The aim is to find which of 11 crystals that contain calcium has a density of 7.507 g/cm³, to within 0.200 g/cm³. The density is calculated for one candidate at a time with PBEsol in SIESTA 5.4.2. Each candidate's mean atomic mass is known beforehand and is given in the table below.

```
candidate	structure	mean atomic mass (u)
SrCaCu4Si4	Cmmm	49.4
CaSnSe2	P4/mmm	79.2
CaTe	rock salt	83.8
CaSi	Cmcm	34.1
BaCaHf2O6	P4/mmm	63.0
CaTlBi	half-Heusler	151.1
Ca3Hf3Si2C2	P-4m2	73.6
K5Ca2P3	I4/mmm	36.9
CaPbP	P-6m2	92.8
Ca3ZrAs2C	P-6m2	53.3
Ca2VInO6	P4/mmm	34.2
```

Earlier results for crystals that contain calcium show that those with a higher mean atomic mass mostly have a higher density, and this guides the choice of candidates.

Starting with SrCaCu4Si4 gives a density of 4.996 g/cm³. This is too low, so a crystal with a higher mean atomic mass comes next: CaPbP, whose mean atomic mass is 92.8 u. It gives 5.862 g/cm³. The result lies below the target. The next choice, CaTlBi, has a higher mean atomic mass of 151.1 u and gives 7.363 g/cm³. That matches the target of 7.507 g/cm³ to within tolerance, so this crystal is the one sought, found after three runs.